The task was to find the strain along [010] under uniaxial stress at which the volume per atom of TiIr3O8 (C2/m) reached 10.65 Å³, within 0.01 Å³. This was answered with calculations using PBEsol in Quantum ESPRESSO. Only the settings 0, +1.2, +2.4 and +3.6 % were accessible to the calculations.

We started at 0 %, which gave 10.56 Å³. The value at that point was too low. Since stretching a crystal usually gives it more volume, the next run used +1.2 %, which gave 10.59 Å³. The last two runs, joined by a straight line, pointed to about +3.6 %. The next run was therefore made at +3.6 %, the nearest available setting, and gave 10.65 Å³. The value fell within the tolerance around the target of 10.65 Å³, which ended the search.